### Finding the thickness of a film with (10-10) faces at which InP (wurtzite) reaches the wanted minimum direct gap

At which thickness of a film with (10-10) faces does the minimum direct gap of InP (wurtzite) come to 1.732 eV, within 0.040 eV? We answer this with PBE calculations in CP2K. The available settings are limited to 3.6, 7.2, 10.8 and 14.4 Å.

The first result, at 14.4 Å, is 0.828 eV.

Since the first run, at an extreme setting, came out too low, settings on only one side are left. Next: 7.2 Å, giving 1.175 eV.

Still short of the target after a step in the right direction. The next run, at 3.6 Å, gives 1.722 eV.

The target, 1.732 eV, is met within tolerance. Search complete.